A shear modulus of 84.23 GPa, within 4.00 GPa, is sought among 10 crystals of space group I4_1md, calculating the candidates one by one with PBEsol in VASP 6.6.1.

For each candidate the mean nearest-neighbour distance is known from earlier calculations and appears in the following table.

| candidate | mean nearest-neighbour distance (Å) |
|---|---|
| MoAs | 2.537 |
| HfSnO4 | 2.068 |
| BaAlGe | 2.833 |
| HfGeO4 | 1.915 |
| MoP | 2.439 |
| SiGeO4 | 1.791 |
| LaAlSi | 2.703 |
| LaAlGe | 2.725 |
| BaPdTe | 2.944 |
| Ga2TeS2 | 2.344 |

The choice is guided by earlier results for crystals of space group I4_1md, in which the shear modulus is mostly lower where the mean nearest-neighbour distance is larger.

For Ga2TeS2, the first candidate, the shear modulus comes out as 19.93 GPa. Since the result is too low, SiGeO4 is taken next, with its smaller mean nearest-neighbour distance of 1.791 Å. It gives 163.02 GPa. The last two results, joined by a straight line, point to a mean nearest-neighbour distance of about 2.095 Å. Of the remaining crystals, HfSnO4, with 2.068 Å, is closest and gives 94.89 GPa. The results so far, together with the rule that guided the search, place the mean nearest-neighbour distance of the wanted crystal between 2.068 Å and 2.344 Å, yet no untried candidate falls in that interval. The closest result, 94.89 GPa, belongs to HfSnO4, and the search ends here after three runs.